## Search among crystals that contain calcium for a set band gap

Using GPAW with PW91, candidates among 10 crystals that contain calcium are calculated one by one until one has a band gap of 2.45 eV, within 0.10 eV. Before these calculations, all structures had been relaxed using PBE.

For each candidate the table gives the mean atomic mass, which is known beforehand.

```
candidate,structure,mean atomic mass (u)
SrCaTi2O6,P4/mmm,31.9
Ca3Zn6Bi2As3P,P31m,79.1
CaAl2S4,spinel,31.8
CaSn2PbO6,Amm2,58.1
CaLiAlF6,P-31c,20.9
BaCa2PbO,P4/mmm,88.1
CaLu2S4,spinel,74.0
Ba2CaPbO,P4/mmm,107.6
CaZn2BiAs,P3m1,90.9
Ca2GaAuO4,P4/mmm,51.4
```

For crystals that contain calcium, earlier results link a higher mean atomic mass with a smaller band gap in most cases. Candidates are picked with this in mind.

Starting with BaCa2PbO, the band gap comes out at 0.00 eV. The result lies below the target. The next candidate therefore has a lower mean atomic mass: CaSn2PbO6, at 58.1 u, which gives 1.57 eV. The last two results, joined by a straight line, point to a mean atomic mass of about 41.3 u. Taking SrCaTi2O6, at 31.9 u, gives 1.87 eV. The result is below target. Next comes CaLiAlF6, whose mean atomic mass is lower at 20.9 u, and it gives 7.71 eV. By a straight-line estimate the target lies at a mean atomic mass of about 30.8 u. Next is CaAl2S4 (31.8 u), the closest left: 2.49 eV. Search ends at CaAl2S4, which gives 2.49 eV.